## Matching a chosen Young's modulus within crystals that contain carbon

A Young's modulus of 318.3 GPa, to within 10.0 GPa, is wanted from among 13 crystals that contain carbon. The Young's modulus is worked out in UPET with PET-OMat-S, one crystal at a time. The table lists the formation energy for each candidate, taken from earlier calculations.

```
candidate   structure  formation energy (eV/atom)
Ge5C3              Cm                        0.60
Si4SnC             Cm                        0.42
Nb5C2N3         P-6m2                       −0.81
HfTa2C3          Cmcm                       −0.79
Cr4AlSnC2       P-6m2                       −0.06
VMo7C4           P3m1                       −0.19
TiTaNbC3         I4mm                       −0.72
V4C3N           Pm-3m                       −0.62
Zr2Hf3C4N          Cm                       −1.18
NbAlCN         P4/mmm                       −0.53
HfNbSi2C4        P3m1                        0.05
GeSn2C     I2_12_12_1                        0.57
TaNb4C5          R-3m                       −0.55
```

Among crystals that contain carbon, a higher formation energy has mostly gone with a lower Young's modulus in earlier results. The search uses this as a guide, within crystals that contain carbon.

Starting with TiTaNbC3, the result is 441.2 GPa. Too high. The next candidate should have a higher formation energy, so Cr4AlSnC2 (−0.06 eV/atom) is tried. It gives 175.7 GPa. Linear estimate from the last two results: a formation energy of about −0.41 eV/atom. The closest remaining candidate is NbAlCN, at −0.53 eV/atom. It gives 321.4 GPa. This is the crystal in question, and the search ends.